We seek the thickness of a film with (10-10) faces at which Ti4Al2CN (P-3m1) has a density of states near the Fermi level of 0.73 states/eV per atom, to within 0.01 states/eV per atom, and we use PBE in GPAW to find it. The setting must come from the list 5.3, 7.9, 10.5 and 13.1 Å, as these are the only values at which a run is possible.

We begin at 7.9 Å and obtain 0.75 states/eV per atom. The value exceeds the target, and one point alone gives no direction. We therefore run at 13.1 Å and find 0.66 states/eV per atom. The results at 7.9 Å and 13.1 Å bracket the target. We therefore calculate at 10.5 Å, between them, and find 0.73 states/eV per atom. This lies within the tolerance, and the search ends after three runs.

The table that follows records each of these runs, arranged in the order in which they took place.

```
thickness (Å)  DOS within 0.2 eV of the Fermi level (states/eV per atom)
7.9                                                                 0.75
13.1                                                                0.66
10.5                                                                0.73
```